At which biaxial strain in the (110) plane does the volume per atom of Si5Ge (I-4m2) reach 20.63 Å³, within 0.02 Å³? This is determined here through PBE calculations in VASP 6.6.1. The runs were restricted to -1.5, -1, -0.5 and 0 %, and no other settings can be evaluated.

At 0 %, the initial calculation yields 20.91 Å³.

At this stage the result is too high. It is known that stretching a crystal usually gives it more volume. The search therefore moves to -1 %, where the value is 20.64 Å³. The value is sufficiently close to the target of 20.63 Å³, and the search is complete after two runs.